Share of Se replaced by S and the lattice parameter b of GeSnSe4 (P2/m)

Target: a lattice parameter b of 3.691 Å within 0.010 Å for GeSnSe4 (P2/m). Variable: share of Se replaced by S. Calculations: optB88-vdW, VASP. Given: calculations can be carried out at 0, 25, 50, 75 and 100 % and at no intermediate or further setting.

First run, at 75 %: 3.635 Å.

The result falls short of the target. To find the direction, a second run is made at 25 %, giving 3.733 Å.

By a straight line through the last two points, the target lies at about 46 %. Next run at 50 %, the nearest possible setting, gives 3.687 Å.

This is close enough to the target, and the search ends here after three runs.